We want the biaxial strain in the (001) plane that brings the in-plane stress of La3YO6 (Cm) to −2.5 GPa, with a tolerance of 0.5 GPa. To find it, we run calculations with PBEsol in VASP at several settings. Keep in mind that results can be obtained for -2, -1, +1 and +2 % only, so those are the settings we can check.

As a starting point we take +2 %, which gives 4.6 GPa.

With the result too high, we use a piece of physics: more stretching needs more tensile stress. That puts the next setting at −1 %, and the calculation gives −2.5 GPa.

We are within the tolerance now, and the search stops.